At what share of P replaced by Br is the distance to the site's neighbours of AlP (zinc blende) 2.7118 Å, to within 0.0200 Å? We find out with PBEsol calculations in VASP 6.6.1. Runs are possible only at 0, 3.7, 6.25 and 12.5 %.

At 6.25 %, the first result is 2.7580 Å. This exceeds the target, but one result cannot say which way to move. A second run at 3.7 % gives 2.7142 Å. With this result inside the tolerance, the search ends. It takes two runs in all.